The question is at which strain along [010] under uniaxial stress the uniaxial stress of Cd2TeSe (Cm) reaches -0.976 GPa, within 0.100 GPa. We answer it with PBE calculations in GPAW. Runs exist for -3, -1.5, +1.5 and +3 %. Those are the only settings we can pick from.

We start at +1.5 % and get 0.578 GPa. The value so far is too high. We know that more stretching needs more tensile stress, so the next setting should lie on the side that corrects this. That points to -1.5 %, which gives -0.609 GPa. A straight line through the last two results hits the target at roughly -2.4 %. The nearest setting to that is -3 %, which gives -1.249 GPa. Here we run out of settings. The target, -0.976 GPa, falls between the results for -3 % and -1.5 %, which sit next to each other in the list, yet both miss the tolerance. The nearest is -3 % with -1.249 GPa, and a linear estimate between them puts the target at roughly -2.4 %.